Here the task is to tune the biaxial strain in the (110) plane until the volume per atom of VAlFe2 (Heusler) is 11.80 Å³, within 0.02 Å³. The runs are done with SevenNet-l3i5 in SevenNet. You can only run the calculation at the following settings: -2, -1, 0, +1 and +2 %.

Our first run is at 0 %. The result is 11.62 Å³. So far the value is too low. Since stretching a crystal usually gives it more volume, the next run uses +2 %, which gives 11.81 Å³. This lies within the tolerance of the target, so no further runs are needed. For exactly 11.80 Å³, interpolating between the runs gives a setting of about +1.89 %.